## Matching a target density within crystals of space group P-6m2 that contain sulfur

Which of 10 crystals of space group P-6m2 that contain sulfur reaches a density of 5.9 g/cm³, within 0.1 g/cm³? PBE+D3(BJ) calculations in VASP test one candidate at a time.

Known mean atomic mass of the candidates:

| candidate | mean atomic mass (u) |
|---|---|
| ZrW3Se4S4 | 90.57 |
| ZrMoS4 | 52.57 |
| TaW3S8 | 82.41 |
| TaNbSe2S2 | 82.65 |
| PtMo3S8 | 61.62 |
| NbW3S8 | 75.08 |
| VMoSe2S2 | 61.49 |
| VW3S8 | 71.58 |
| TaNbMo2S8 | 60.19 |
| TaMo3S8 | 60.44 |

Earlier results for crystals of space group P-6m2 that contain sulfur show that a higher mean atomic mass mostly goes with a higher density, which guides the choice.

The first candidate, VMoSe2S2, gives 5.6 g/cm³. The result is too low. Next comes PtMo3S8, whose mean atomic mass is higher (61.62 u). It gives 5.8 g/cm³. With this result the search has found its crystal, after two runs.